## Effective hole mass of sheets that contain selenium: search for a target value

Which of 11 sheets that contain selenium has an effective hole mass of 0.7 mₑ, within 0.1 mₑ? The effective hole mass is calculated with PBE+D3(BJ) in GPAW, one candidate at a time. Earlier calculations give the minimum direct gap for every candidate, as listed below.

```
candidate            form  minimum direct gap (eV)
PtSnSeS3         2 layers                      1.1
Mo4Se5S3         2 layers                      1.4
Al2TeSe          3 layers                      1.6
W2SeS3       single layer                      1.8
ZrSeS            5 layers                      1.2
Zr2Hf2Se3S5  single layer                      0.7
WMo2Se4S2        2 layers                      1.5
ZrHf4Se10        2 layers                      0.4
GeSn2Se4S2   single layer                      0.4
HfSn2Se6     single layer                      0.9
HgSnSe2          4 layers                      0.8
```

For sheets that contain selenium, earlier results link the minimum direct gap to the effective hole mass: where the minimum direct gap is larger, the effective hole mass is mostly larger. The choice of candidates follows this.

The first candidate is Zr2Hf2Se3S5, with an effective hole mass of 0.2 mₑ.

Too low, so the search moves to a larger minimum direct gap. PtSnSeS3, with 1.1 eV, gives 0.8 mₑ.

This crystal satisfies the target, and no further candidates are needed.